The aim is to find, among 11 crystals with the Heusler structure, a crystal whose lattice parameter a is 5.6241 Å to within 0.0300 Å. Candidates were calculated one after another using LDA in GPAW 26.7.0. The following table gives the previously known mean atomic mass for every candidate.

| candidate | mean atomic mass (u) |
|---|---|
| NbWMo2 | 117.2 |
| HfAlCu2 | 83.1 |
| AgAuPd2 | 129.4 |
| CrCo2Ge | 60.6 |
| TiGaCu2 | 61.2 |
| RuWGe2 | 107.5 |
| MnCrGa2 | 61.6 |
| LiCu2Si | 40.5 |
| TaGaNi2 | 92.0 |
| LiNi2Sn | 60.8 |
| LiAg2Sb | 86.1 |

In earlier results for crystals with the Heusler structure, crystals with a higher mean atomic mass have mostly shown a larger lattice parameter a. This observation is used to choose among the candidates. A first calculation on TaGaNi2 yields 5.8547 Å. As the result exceeds the target, the search moves to a lower mean atomic mass. The next candidate, MnCrGa2 (61.6 u), yields 5.8374 Å. The next candidate is LiCu2Si, selected for its lower mean atomic mass of 40.5 u, since the previous value was too high. Its result is 5.6338 Å. The result falls within the tolerance, so this crystal is the one that was looked for, and the search ends after three runs.